## Crystals that contain titanium: search for a prescribed mean nearest-neighbour distance

This section describes a search among 12 crystals that contain titanium for one whose mean nearest-neighbour distance equals 2.092 Å, within 0.020 Å. Each candidate is calculated individually with optB86b-vdW in VASP.

For all candidates, the mean atomic mass is available in advance. The values are as follows.

| candidate | mean atomic mass (u) |
|---|---|
| Ti3C2N (I4/mmm) | 30.27 |
| Ti3W5 (Im-3m) | 132.85 |
| TiSnSe2S2 (P3m1) | 64.77 |
| TiSi2GeN4O2 (P1) | 26.47 |
| Hf2Ti3CN4 (I4mm) | 56.86 |
| Ti3MoSi8 (C222) | 38.69 |
| TiO2 (rutile) | 26.62 |
| TiWSi4 (F222) | 57.34 |
| Ti3NbSi8 (C222) | 38.43 |
| TiGeO3 (cubic perovskite) | 33.70 |
| ZrTiSn2S8 (C2/m) | 52.75 |
| ZrHfTi2N4 (Pmm2) | 52.68 |

Previous calculations on crystals that contain titanium show a tendency for the mean nearest-neighbour distance to be larger when the mean atomic mass is higher. This tendency informs the choice of the next candidate.

The first candidate is Ti3W5, whose mean nearest-neighbour distance comes out as 2.734 Å. This is too high, so a crystal with a lower mean atomic mass is chosen next: TiSnSe2S2, with a mean atomic mass of 64.77 u. It gives 2.558 Å. The value lies above the target. The search therefore moves to TiSi2GeN4O2, whose mean atomic mass of 26.47 u is lower, and obtains 1.713 Å. A linear estimate from the two most recent results puts the target near a mean atomic mass of 43.65 u. The nearest remaining candidate is Ti3MoSi8 (38.69 u), which yields 2.524 Å. A straight line through the last two results places the target at a mean atomic mass of about 32.18 u. Of the remaining candidates, TiGeO3 comes closest, at 33.70 u, and gives 2.093 Å. This crystal is therefore the one sought, and the search ends after five runs.